### Finding the thickness of a film with (010) faces that gives GaInAs2 (Cm) a chosen ionisation energy

We seek the thickness of a film with (010) faces at which GaInAs2 (Cm) has an ionisation energy of 4.907 eV, to within 0.010 eV. The answer comes from PBEsol calculations run in GPAW 26.7.0. Runs can be carried out at 4.1, 6.2, 8.3 and 10.4 Å, and at no other setting.

The first setting tried is 4.1 Å. It gives 5.175 eV. The first run used an extreme setting, and its value was too high. Only settings on one side therefore remain. The next run uses 6.2 Å. It gives 4.973 eV. The last change brought the value closer without reaching the target. A further step to 8.3 Å gives 4.957 eV. The direction was correct, but the step was too short. The search continues at 10.4 Å, which yields 4.909 eV. This result is within the tolerance. No further run is needed.